### Target strain normal to the plane for Zn5Hg2TeS6 (R3m): search over biaxial strain in the (0001) plane

For Zn5Hg2TeS6 (R3m), we look for the biaxial strain in the (0001) plane at which the strain normal to the plane equals −0.80 % to within 0.10 %. Each run uses r2SCAN+D3(BJ) in VASP 6.6.1. Calculations can be done at -2, -1, +1 and +2 % only, which sets the resolution of the answer.

A first run at −1 % yields 0.73 %.

Setting +1 % is tried next and gives −0.74 %. The choice follows from the last result being too high, since a crystal that is stretched in a plane usually gets thinner across it.

With this, the target is met and the search is complete.